Finding a suitable band gap among crystals that contain tellurium

Using rev-vdW-DF2 in Quantum ESPRESSO 7.5, we calculate the band gap of 10 crystals that contain tellurium one at a time until one reaches 0.86 eV, within 0.05 eV. The crystal structures entering these calculations had been relaxed with PBEsol in a prior step.

For every candidate, the mean atomic mass is known in advance and is given in the following table.

\begin{tabular}{lrr}
\hline
candidate & structure & mean atomic mass (u) \\
\hline
Ge5Te2Se2S & Imm2 & 80.84 \\
TaTe4 & P4/mcc & 138.27 \\
Pb5Te2Se2S & Imm2 & 148.12 \\
BaTeSe & Fmmm & 114.63 \\
Cd3Te2Se & Imm2 & 111.90 \\
Hg3Te2Se & Imm2 & 155.99 \\
Zn3Te2Se & Imm2 & 88.39 \\
ZnTe & wurtzite & 96.49 \\
Mg3Te2Se & Imm2 & 67.85 \\
Pb5Te2SeS2 & R3m & 143.43 \\
\hline
\end{tabular}

Within crystals that contain tellurium, earlier results link a higher mean atomic mass to a smaller band gap in most cases, which offers a guide for the search.

Starting with Hg3Te2Se, we obtain a band gap of 0.00 eV. As the value is too low, the next candidate should have a lower mean atomic mass. For BaTeSe, with 114.63 u, the calculation gives 0.42 eV. A linear estimate from the last two results suggests a mean atomic mass near 71.30 u. The closest remaining candidate is Mg3Te2Se, with 67.85 u, which yields 2.12 eV. A straight line through the last two results puts the target at a mean atomic mass of about 102.52 u. Among the remaining candidates, ZnTe comes nearest, at 96.49 u, and it gives 1.22 eV. Fitting a straight line to the last two results places the target at a mean atomic mass of about 107.95 u. Among those left, Cd3Te2Se with 111.90 u comes closest, and the calculation returns 0.44 eV. After five runs, the search closes without finding the crystal it was looking for. Judging from the results and the guiding rule, that crystal should have a mean atomic mass somewhere between 96.49 u and 111.90 u, yet no remaining candidate lies in this interval. The nearest value obtained was 1.22 eV, for ZnTe.